### Worked example: the pressure at which ZrAl3 (I4/mmm) reaches a given mean nearest-neighbour distance

For ZrAl3 (I4/mmm) we seek the pressure that brings its mean nearest-neighbour distance to 2.77 Å, allowing a tolerance of 0.01 Å. The calculations are run with r2SCAN in GPAW. It should be borne in mind that the computations are limited to 0, 2, 4, 6 and 8 GPa.

We begin at 0 GPa and obtain 2.83 Å. Our value is too high at this stage. Since pressure usually brings the atoms closer together, the next setting to try is 2 GPa, and it gives 2.81 Å. From a linear estimate, about 6.0 GPa should hit the target. The closest available setting is 6 GPa, and its result is 2.79 Å. Drawing a straight line through the two most recent results, we expect the target near 10.0 GPa. We therefore run at 8 GPa, the closest setting to hand, and obtain 2.77 Å. This is within the tolerance, so the search stops here.

All of the calculations discussed so far are summarised below, in the order in which they were made.

```
pressure (GPa)	mean nearest-neighbour distance (Å)
0	2.83
2	2.81
6	2.79
8	2.77
```